Locating the share of N replaced by C that yields a desired lattice parameter a for HfWN2 (P-6m2)

Using the unnamed code with r2SCAN, we search for the share of N replaced by C that brings the lattice parameter a of HfWN2 (P-6m2) to 3.05 Å within 0.01 Å. The accessible settings are restricted to 0, 33.3, 50, 83.3 and 100 %.

The search begins at 33.3 %, with a result of 2.97 Å. This is too low, and one run does not show which direction raises it. A second run at 83.3 % gives 3.03 Å.

A straight line through the last two runs reaches the target at about 100 %. The nearest available setting, 100 %, gives 3.05 Å. This value falls inside the tolerance, which concludes the search.